Among 10 crystals of four elements, one with an effective electron mass of 0.15 mₑ is sought. The tolerance is 0.02 mₑ. Candidates are calculated one after the other with PBEsol in SIESTA 5.4.2.

Earlier calculations give the band gap of each candidate. The table lists them.

```
candidate           band gap (eV)
Cs2LiYCl6 (Fm-3m)           4.766
Al2In4AsP5 (Pmm2)           1.120
Cs2AlCuCl6 (P-3m1)          2.431
SiGeSn4N8 (Pm)              0.908
ScAlCu2O4 (C2/m)            2.036
YSc2In3N6 (P3m1)            1.227
MgZnCd2Se4 (P3m1)           0.955
Al2Ga4SbP5 (Pm)             0.582
ScAlIn2O6 (R3)              2.546
Rb3TaNb2O9 (Cm)             2.034
```

Earlier results cover crystals of four elements. In them, a larger effective electron mass usually accompanies a larger band gap. That trend guides which candidate comes next.

The opening candidate is SiGeSn4N8, with a result of 0.18 mₑ. This lies above the target. The search moves to a smaller band gap. The candidate is Al2Ga4SbP5 (0.582 eV), and it gives 0.15 mₑ. This is the crystal sought. The search is complete.